Step by step: setting the volume per atom of Te (R-3) with the pressure

We look for the pressure at which Te (R-3) has a volume per atom of 33.09 Å³. A result within 0.20 Å³ of this counts as a match. All runs use r2SCAN in VASP 6.6.1. Before we look for an answer, keep in mind that calculations can only be run at a fixed set of settings, namely 0, 0.5, 1 and 2 GPa.

As a starting point we choose 0.5 GPa, and the calculation gives 35.44 Å³. Let us use what we know from physics. The current value is too high, and pressure lowers the volume per atom. That points us toward 1 GPa, and the calculation gives 34.48 Å³. The last two runs define a straight line, and that line reaches the target near 1.72 GPa. The closest setting on offer is 2 GPa. It gives 33.11 Å³. This is within the tolerance, so we stop. In total the search needed three runs.

The following table gathers the runs we have just walked through, from first to last.

| pressure (GPa) | volume per atom (Å³) |
|---|---|
| 0.5 | 35.44 |
| 1 | 34.48 |
| 2 | 33.11 |